The aim was to find the pressure at which the density of Al2SbP (R3m) reached 3.65 g/cm³, within 0.02 g/cm³. Calculations with r2SCAN in VASP 6.6.1 were used to answer this. Only the settings 0, 2, 4, 6 and 8 GPa were available for the runs.

A first calculation was made at 0 GPa. The result was 3.47 g/cm³. At this point the result was too low. It is known that pressure raises the density. The search therefore moved to 2 GPa, which gave 3.56 g/cm³. Following a straight line through the last two points, the target was expected at about 4.0 GPa. The next run, at 4 GPa, gave 3.65 g/cm³. This met the tolerance, and no further runs were needed. In total, three runs were made.

The runs are tabulated below in the order in which they were performed.

\begin{tabular}{lr}
\hline
pressure (GPa) & density (g/cm³) \\
\hline
0 & 3.47 \\
2 & 3.56 \\
4 & 3.65 \\
\hline
\end{tabular}